### Screening crystals that contain phosphorus by density

To find which of 13 crystals that contain phosphorus comes within 0.30 g/cm³ of a density of 5.91 g/cm³, I ran r2SCAN in the unnamed plane-wave code for one candidate at a time. The mean atomic mass of each candidate is already known and is listed below.

```
candidate             mean atomic mass (u)
Al2Ga4As3P3 (P3m1)                   54.21
TaWMoP3 (P3m1)                       92.28
CdGeAsP (I2_12_12_1)                 72.73
KMgP (P4/nmm)                        31.46
MgCdSi2As2P2 (C2)                    50.58
Ga3AsP2 (Cc)                         57.67
TaP (P6_3/mmc)                      105.96
MgPbAsP (I2_12_12_1)                 84.35
In3AsP2 (P4mm)                       80.22
Ga3InP4 (P3m1)                       55.99
Ga4SbP3 (R3m)                        61.70
CdSnAsP (R3m)                        84.25
Al2Ga3InAs4P2 (Cm)                   61.63
```

Among crystals that contain phosphorus, a higher mean atomic mass has mostly gone with a higher density in earlier results. That guided the choice here.

For KMgP, the first candidate, the result is 2.10 g/cm³.

Since the value is too low, the next choice is Ga4SbP3, whose mean atomic mass is higher at 61.70 u. The result is 4.61 g/cm³.

A linear estimate through the last two results puts the mean atomic mass at about 77.36 u. The nearest remaining crystal, In3AsP2 at 80.22 u, gives 6.00 g/cm³.

This crystal is the one being sought, so the search ends after three runs.